At what biaxial strain in the (0001) plane is the in-plane stress of CsAg3O2 (P-3m1) -0.695 GPa, to within 0.060 GPa? We find out with PBE calculations in Quantum ESPRESSO 7.5. Runs are possible only at -1.6, -0.8, +0.8 and +1.6 %.

At -0.8 %, the first result is -0.310 GPa. Because more stretching needs more tensile stress, a value that is too high calls for a step toward -1.6 %. That run yields -0.655 GPa. This lies within the tolerance, so the search ends after two runs.